# The volume per atom of SnO2 (rutile) as the biaxial strain in the (100) plane is varied

Using HSE06 in the unnamed plane-wave code, we searched for the biaxial strain in the (100) plane at which SnO2 (rutile) has a volume per atom of 12.10 Å³, within 0.01 Å³. Only 0, +1, +2 and +3 % are available as settings for the runs.

Starting at 0 %, we obtain 12.02 Å³. The current result is too low. Because stretching a crystal usually gives it more volume, the search moved to +1 %, which gave 12.10 Å³. This is within the tolerance, and the search ends.